Using revTPSS in VASP, I look for the biaxial strain in the (010) plane at which TiTaWMo (Cmm2) reaches a Fermi velocity of 4.128 ×10⁵ m/s, within 0.010 ×10⁵ m/s. Structures had been relaxed with LDA prior to these runs. Runs are available at -1.6, -0.8, 0, +0.8 and +1.6 % and at no other settings.

I start at -1.6 % and obtain 4.187 ×10⁵ m/s. My first run used the setting at one end of the range, and its result came out too high. That leaves only settings on one side, so I ran 0 % next, which gives 4.078 ×10⁵ m/s. Drawing a straight line through the last two results puts the target near -0.73 %. At -0.8 %, the nearest setting, I obtain 4.134 ×10⁵ m/s. That is within the tolerance, so the search ends here.